Which of 9 crystals that contain tin has a Debye temperature of 185.92 K, within 10.00 K? Calculations with PET-MAD-S 1.6 in UPET answer this, one candidate at a time. The candidates are listed below together with their mean atomic mass, which is known already.

| candidate | mean atomic mass (u) |
|---|---|
| CaLaSn (P6_3/mmc) | 99.23 |
| Ca4SnBi (P4mm) | 81.33 |
| CsSnAs (P6_3mc) | 108.85 |
| SrCa3Hg2Sn2 (P-4m2) | 105.81 |
| Sn3TeSe2 (C2/c) | 106.95 |
| CaSnNCl (R3m) | 52.06 |
| Si5Ge2SnC4 (Pm) | 37.70 |
| BeAg2SnS4 (I-4) | 58.96 |
| Si3SnC4 (P-43m) | 31.38 |

Earlier results for crystals that contain tin show that those with a higher mean atomic mass mostly have a lower Debye temperature. This guides the choice among the candidates. Taking Si3SnC4 as the first candidate, we obtain a Debye temperature of 856.32 K. As the last result is too high, we move to CsSnAs, whose mean atomic mass is higher at 108.85 u, and obtain 169.33 K. Taking the last two results as lying on a straight line, one expects the target near a mean atomic mass of 106.98 u. We therefore calculate Sn3TeSe2, whose mean atomic mass of 106.95 u is the closest left, and obtain 205.26 K. The search ends after three runs without a crystal that meets the requirement. Both the values obtained and the guiding rule indicate that a mean atomic mass between 106.95 u and 108.85 u would be needed, yet no untried candidate has a mean atomic mass in that range. Of the crystals examined, CsSnAs came nearest, with 169.33 K.